Calculations with PBE in ABINIT are made, one candidate after another, to find which of 13 single layers reaches an electron affinity of 2.40 eV within 0.08 eV.

Earlier calculations provide the band gap for every candidate. These values are given in the following table.

<table>
<tr><th>candidate</th><th>band gap (eV)</th></tr>
<tr><td>CdI2</td><td>2.476</td></tr>
<tr><td>PbS</td><td>1.655</td></tr>
<tr><td>Sb2Se3</td><td>0.762</td></tr>
<tr><td>ZrSnS4</td><td>0.268</td></tr>
<tr><td>GeO</td><td>2.129</td></tr>
<tr><td>InCl</td><td>2.784</td></tr>
<tr><td>GeS</td><td>1.322</td></tr>
<tr><td>CdS</td><td>0.862</td></tr>
<tr><td>GaP</td><td>1.162</td></tr>
<tr><td>SnS</td><td>1.323</td></tr>
<tr><td>BiI3</td><td>2.581</td></tr>
<tr><td>AlN</td><td>2.900</td></tr>
<tr><td>SrGeO2</td><td>2.282</td></tr>
</table>

The selection is guided by a trend found earlier for single layers: those with a larger band gap tend to have a smaller electron affinity.

The first calculation concerns GeS, and the result is 3.29 eV. This is too high, so a crystal with a larger band gap is taken next: PbS, whose band gap is 1.655 eV. It gives 2.84 eV. According to a linear estimate, a band gap of approximately 1.981 eV should meet the target. The nearest of the remaining crystals is GeO, whose band gap is 2.129 eV, and the calculation gives 3.32 eV. The calculation for GeO does not follow the rule of thumb, as the result moves away from the target. Other factors besides the band gap are evidently involved, and further candidates are considered. Being too high, this result points to a crystal with a larger band gap. The choice falls on InCl (2.784 eV), which yields 2.44 eV. This value agrees with the target of 2.40 eV within the tolerance, so this crystal is the one sought.